Consider 12 crystals that contain aluminium. Using PET-OMat-S+D3(BJ) in UPET 0.3.1, we calculate the formation energy candidate by candidate until one reaches -1.52 eV/atom within 0.05 eV/atom. The table below lists, for each candidate, the volume per atom obtained in earlier calculations.

| candidate | volume per atom (Å³) |
|---|---|
| Al2CuAgTe4 (I-42m) | 28.4 |
| InAlN2 (P3m1) | 13.0 |
| AlIn2As2P (I-4m2) | 25.5 |
| YAlSe3 (P6_3/mmc) | 25.1 |
| YAl2InN4 (P4/mmm) | 11.4 |
| ScAlN2 (R-3m) | 9.7 |
| Al2InSbP2 (Imm2) | 24.3 |
| Al3InAs2P2 (Pm) | 22.7 |
| Al2InSb2As (Cm) | 28.6 |
| AlB5SbN5 (Cm) | 13.3 |
| Al3CuP2Se2 (P-4m2) | 20.7 |
| AlGaIn3As5 (Cm) | 26.1 |

Earlier results give a useful hint here. For crystals that contain aluminium, a larger volume per atom mostly goes together with a higher formation energy, so we can use the volume per atom of each candidate to guide the choice. First we calculate AlGaIn3As5 and obtain a formation energy of -0.23 eV/atom. This is too high, so we turn to a crystal with a smaller volume per atom: ScAlN2 (R-3m), whose volume per atom is 9.7 Å³. It gives -1.71 eV/atom. If the last two results are joined by a straight line, the target falls at a volume per atom of about 11.8 Å³. The remaining candidate closest to this is YAl2InN4, with 11.4 Å³, and we find -0.79 eV/atom. We now check whether any candidate remains worth computing. The results collected so far, interpreted through the rule that guided the search, indicate that the wanted crystal has a volume per atom between 9.7 Å³ and 11.4 Å³. Among the untried candidates there is none with a volume per atom in that range, so the search for -1.52 eV/atom ends here after three runs. The closest value we reached was -1.71 eV/atom, belonging to ScAlN2 (R-3m).